The band gap is calculated with PBE in VASP 6.6.1 for one candidate at a time, until one of 10 crystals of space group I4/mmm that contain oxygen gives 1.778 eV within 0.100 eV. Values of formation energy already calculated for the candidates are collected in the following table.

<table>
<tr><th>candidate</th><th>formation energy (eV/atom)</th></tr>
<tr><td>Ba2SrCaTi4O12</td><td>-3.100</td></tr>
<tr><td>Sr4Ti3O10</td><td>-3.127</td></tr>
<tr><td>Re2MoO9</td><td>-1.714</td></tr>
<tr><td>Ti2N2O</td><td>-1.968</td></tr>
<tr><td>Y4Sb2O</td><td>-1.473</td></tr>
<tr><td>Sr3Zr2O7</td><td>-3.192</td></tr>
<tr><td>Nd2MnO4</td><td>-2.735</td></tr>
<tr><td>Ba2HfO4</td><td>-3.148</td></tr>
<tr><td>Ta2O5</td><td>-2.744</td></tr>
<tr><td>Sr4Sb2O</td><td>-1.580</td></tr>
</table>

For crystals of space group I4/mmm that contain oxygen, earlier calculations indicate that the band gap is mostly smaller where the formation energy is higher. Candidates are selected with this in mind. For Nd2MnO4, the first candidate, the band gap comes out as 0.000 eV. Since the value is too low, Sr3Zr2O7 is calculated next for its lower formation energy of -3.192 eV/atom. The result is 3.203 eV. A straight line through the last two points meets the target at a formation energy of about -2.989 eV/atom. The nearest remaining crystal is Ba2SrCaTi4O12 (-3.100 eV/atom), which gives 1.752 eV. This crystal is therefore the one that was sought, and the search ends.